The task is to find, among 14 crystals of space group R-3m that contain yttrium, a crystal with a density of states near the Fermi level of 1.264 states/eV per atom, to within 0.100 states/eV per atom, calculating one candidate at a time with PBE in VASP. Here is the mean nearest-neighbour distance for each candidate, taken from earlier calculations:

```json
[
  {"candidate": "Y4MgScRh2", "mean nearest-neighbour distance (Å)": 3.05},
  {"candidate": "Y2Si", "mean nearest-neighbour distance (Å)": 2.84},
  {"candidate": "Y4MgScOs2", "mean nearest-neighbour distance (Å)": 3.05},
  {"candidate": "LaYSb2", "mean nearest-neighbour distance (Å)": 3.16},
  {"candidate": "YZrS2", "mean nearest-neighbour distance (Å)": 2.67},
  {"candidate": "LaY", "mean nearest-neighbour distance (Å)": 3.63},
  {"candidate": "LiY3Hg2Pd2", "mean nearest-neighbour distance (Å)": 2.87},
  {"candidate": "PrY", "mean nearest-neighbour distance (Å)": 3.58},
  {"candidate": "GdYAs2", "mean nearest-neighbour distance (Å)": 2.93},
  {"candidate": "Y2C", "mean nearest-neighbour distance (Å)": 2.48},
  {"candidate": "Y4MgScIr2", "mean nearest-neighbour distance (Å)": 3.04},
  {"candidate": "YNb", "mean nearest-neighbour distance (Å)": 3.21},
  {"candidate": "NdY", "mean nearest-neighbour distance (Å)": 3.61},
  {"candidate": "LiY3Ag2Pd2", "mean nearest-neighbour distance (Å)": 2.84}
]
```

So, going by earlier results for crystals of space group R-3m that contain yttrium, a larger mean nearest-neighbour distance mostly means a higher density of states near the Fermi level, and that is how the candidate is chosen.

Our first pick is Y4MgScOs2. It comes out at 0.839 states/eV per atom.

Since that is too low, LaYSb2, with a larger mean nearest-neighbour distance of 3.16 Å, is next. Result: 0.150 states/eV per atom.

For LaYSb2 the rule of thumb fails, and the result drifts away from the target. So the mean nearest-neighbour distance isn't everything, and we carry on. We're below the target, so we pick PrY, whose mean nearest-neighbour distance of 3.58 Å is larger. That gives 3.506 states/eV per atom.

Drawing a straight line through the last two points, the target should sit near a mean nearest-neighbour distance of 3.30 Å. The closest remaining candidate is YNb, at 3.21 Å, which gives 1.317 states/eV per atom.

So the search stops here, since this crystal is the one we were after, found after four runs.